The goal is the strain along the line at right angles to a shortest lattice vector under uniaxial stress at which C (single layer) has a maximum zone-centre phonon frequency without LO shift of 1372.01 cm⁻¹, to within 2.00 cm⁻¹. Each run uses PET-MAD-S 1.6 in UPET 0.3.1. The choice of setting is limited to -2, -1, 0, +1 and +2 %.

At -2 %, the result is 1400.26 cm⁻¹. The result is too high, and the first run sat at the edge of the range. So only one direction is left. Running 0 % gives 1379.62 cm⁻¹. A linear estimate from the last two points gives about +0.7 %. We run the closest available setting, +1 %, and get 1370.82 cm⁻¹. That is within the tolerance, so no further run is needed. Total: three runs.